For GaN (wurtzite), the shear strain between [0001] and [1-100] is sought at which the lattice thermal conductivity at 300 K equals 207.2 W/(m K), within 0.5 W/(m K). Calculations with PBEsol, carried out in VASP, provide the answer. It should be understood that results can be obtained solely at 0, +1.5, +3 and +4.5 %.

Starting at 0 %, one obtains 216.4 W/(m K). The next run uses +1.5 % and gives 216.2 W/(m K). It was chosen because the first run, at a setting at one end of the range, had given a value that was too high, which left only settings on one side.

Although the change moved toward the target, it fell short, so the search proceeds further, to +3 %. The result there is 212.3 W/(m K). On a linear estimate from the preceding two runs, the target should be met near +5.0 %. The next run is at +4.5 %, the nearest setting available, and gives 207.2 W/(m K). The deviation from the target is within the tolerance, and the search ends here.